Searching crystals that contain zirconium for a chosen transverse speed of sound

Which of 14 crystals that contain zirconium has a transverse speed of sound of 2.63 km/s, within 0.10 km/s? The transverse speed of sound is calculated for one candidate at a time with PET-MAD-S 1.6 in UPET. The table below lists the mean atomic mass of each candidate, which is already known.

| candidate | structure | mean atomic mass (u) |
|---|---|---|
| Zr3Nb2C5 | I4/mmm | 52 |
| ZrTa4C5 | R-3m | 88 |
| ZrTiPd2Sn2 | P-4m2 | 98 |
| ZrVCN | P4/mmm | 42 |
| ZrHfTiN3 | Imm2 | 60 |
| ZrZn3 | Fm-3m | 72 |
| ZrAg5 | P4/mmm | 105 |
| ZrHfSi2 | P4/mmm | 81 |
| ZrHfN2 | P4/mmm | 74 |
| Zr2CN | Pmmn | 52 |
| Zr4HfNbN6 | Cm | 60 |
| ZrHfRe4 | P6_3mc | 169 |
| ZrCu2WO6 | R-3 | 50 |
| ZrPd3Si3Ge | Pm | 71 |

Among crystals that contain zirconium, a higher mean atomic mass mostly goes with a lower transverse speed of sound, as earlier results show. We use this to choose among the candidates.

Starting with ZrHfN2, we obtain 3.53 km/s. Too high. Following the rule of thumb, we pick ZrTiPd2Sn2, with a higher mean atomic mass of 98 u. The result is 2.63 km/s. The result lies within the tolerance around the target, which makes this crystal the answer to the search.